Calculations with PBE in GPAW 26.7.0 were used to determine the biaxial strain in the (100) plane for which Sr2TaInO6 (C2/m) reaches a mean nearest-neighbour distance of 2.1236 Å, within 0.0008 Å. The available runs are restricted to 0, +1, +2 and +3 %, and intermediate settings were not computed.

At +2 %, the starting point, the result is 2.1334 Å.
The value so far is too high, and since stretching a crystal usually moves its atoms apart, the next run moved to +1 %, which gave 2.1288 Å.
The last two runs, joined by a straight line, suggest roughly -0.1 %, and the nearest setting we could use, 0 %, yields 2.1231 Å.
This lies within the tolerance around the target of 2.1236 Å, so the search ends after three runs.